**Searching among crystals of space group P-3m1 for a given basal-plane product of resistivity and mean free path**

The task: find which of 8 crystals of space group P-3m1 reaches a basal-plane product of resistivity and mean free path of 13.100 ×10⁻¹⁶ Ω m², within 0.300 ×10⁻¹⁶ Ω m², calculating one candidate at a time with r2SCAN in the unnamed code.

For each candidate, the volume per atom is known from earlier calculations:

```
candidate  volume per atom (Å³)
Zr3CN2                    12.41
Sc2ZrN3                   11.59
Sc2TiN3                   10.63
Ti3Al2Mo                  15.94
Ti3CN2                     9.69
Ti3MoSi2                  14.77
Hf3CN2                    11.91
Sc2HfN3                   11.43
```

In earlier results for crystals of space group P-3m1, volume per atom and basal-plane product of resistivity and mean free path mostly rise together, a larger volume per atom coming with a larger basal-plane product of resistivity and mean free path. The next candidate is chosen accordingly.

Calculated first, Ti3CN2 gives 7.780 ×10⁻¹⁶ Ω m².

The value is too low, so Sc2TiN3 is tried next for its larger volume per atom of 10.63 Å³. It gives 12.466 ×10⁻¹⁶ Ω m².

A straight line through the last two results puts the target at a volume per atom of about 10.76 Å³. Of the crystals left, Sc2HfN3 comes nearest (11.43 Å³), and it gives 13.292 ×10⁻¹⁶ Ω m².

This is the crystal that was looked for, and the search ends.